Calculations with PBE+D3 in SIESTA 5.4.2 determine the biaxial strain in the (001) plane at which the maximum zone-centre phonon frequency without LO shift of MgF2 (rutile) comes to 489.3 cm⁻¹, within 2.0 cm⁻¹. Runs can be performed at -3.6, -2.4, -1.2 and 0 % and at no other setting.

The first run, at -3.6 %, gives 535.7 cm⁻¹. With the first run at an extreme setting giving too high a value, the search can continue on one side only. It continues with -1.2 %, which gives 522.6 cm⁻¹. Not far enough yet. Continuing to 0 % gives 490.4 cm⁻¹. This meets the target within the tolerance, and no further runs are needed.